Calculations with PBEsol in VASP are used to find the pressure at which Ag (fcc) has a Fermi velocity of 14.242 ×10⁵ m/s, within 0.010 ×10⁵ m/s. The set of permitted settings is limited to 0, 1.5, 3, 4.5 and 6 GPa.

At 0 GPa, the first run yields 14.189 ×10⁵ m/s.
Only settings on one side of the first run remain, since that run sat at the end of the range and fell below the target. Running 3 GPa gives 14.304 ×10⁵ m/s.
From the last two runs, a linear estimate places the target at about 1.4 GPa. At 1.5 GPa, the nearest setting available, the result is 14.248 ×10⁵ m/s.
The result matches the target 14.242 ×10⁵ m/s within the tolerance, so no further runs are needed.